At which biaxial strain in its plane does BiSbTe2Se (single layer) have a minimum direct gap of 0.874 eV, within 0.008 eV? To be answered by PBE calculations in GPAW. Runs are available only at 0, +1, +2 and +4 %.

Run 1, at 0 %: 1.043 eV. Result of the first run is above the target. That run already sat at the limit of the range, so the search can only move one way. +2 % gives 0.965 eV. From a linear fit to the last two runs, target near +4.3 %. Closest setting +4 % gives 0.874 eV. The result is close enough to 0.874 eV. Search ends.